**Finding the strain along [100] under uniaxial stress that gives MnGaNi2 (I4/mmm) its target transverse strain**

Goal: find the strain along [100] under uniaxial stress at which the transverse strain of MnGaNi2 (I4/mmm) reaches 1.08 %, within 0.10 %. We run MACE-MPA-0 calculations in MACE. The only settings we can calculate are -3, -1.5, +1.5 and +3 %.

We start at +1.5 % and get -0.48 %. The current value is too low. Because a crystal that is stretched in one direction usually shrinks across it, the search continues with -1.5 % and gets 0.51 %. Drawing a straight line through the last two points puts the target near -3.2 %. At -3 %, the nearest option, we obtain 1.05 %. With 1.05 % at -3 %, the 1.08 % target is met after three runs.

The following table collects the runs above in chronological order.

| strain (%) | transverse strain (%) |
|---|---|
| 1.5 | -0.48 |
| -1.5 | 0.51 |
| -3 | 1.05 |